Among 14 crystals of space group P3m1 that contain oxygen, we looked for a density of 7.861 g/cm³, within 0.400 g/cm³. The density was computed with MACE-MPA-0 in MACE 0.3.16 for one candidate at a time.

The mean atomic mass of each candidate is known and given in the table.

```
candidate	mean atomic mass (u)
ZrSn3O8	48
LuY2ScO6	49
LaLu3O6	76
AlGaCO	31
ZrTi3O8	30
TaWCO	98
Cu2SeO	56
Zn2Cd3GeO6	53
CuGeO2	42
LaY3O6	50
MgNiO2	29
CsScWMoO8	49
YScTi2O6	33
HfTa3C2O2	97
```

Earlier results for crystals of space group P3m1 that contain oxygen show that those with a higher mean atomic mass mostly have a higher density. We used this to guide the choice. YScTi2O6 was calculated first. It gives 4.882 g/cm³. The result falls short of the target. Zn2Cd3GeO6, with its higher mean atomic mass of 53 u, gives 5.923 g/cm³. A straight line through the last two results points to a mean atomic mass near 90 u. The nearest candidate left is HfTa3C2O2 (97 u), and it gives 13.946 g/cm³. A straight line through the last two results puts the target at a mean atomic mass of about 64 u. Of the remaining candidates, Cu2SeO comes nearest (56 u). It gives 6.051 g/cm³. To raise the result, we chose LaLu3O6, whose mean atomic mass is higher (76 u). This gives 9.257 g/cm³. The search ended without a match. From the results so far and the search rule, the wanted crystal should have a mean atomic mass between 56 u and 76 u. None of the untried candidates lies in this range. The closest result was that of LaLu3O6, with 9.257 g/cm³.